At which biaxial strain in the (10-10) plane does SiO2 (P6_222) reach a volume per atom of 13.28 Å³, to within 0.02 Å³? This is settled by non-SCC DFTB calculations run in DFTB+. Runs can be done at -1.2, 0, +1.2 and +2.4 % only.

Starting point 0 % yields 13.02 Å³. With the value too low and the fact that stretching a crystal usually gives it more volume, +2.4 % is the next setting to run. It yields 13.29 Å³. Close enough to 13.28 Å³. Done after two runs. For the record, interpolating between the runs puts exactly 13.28 Å³ near +2.31 %.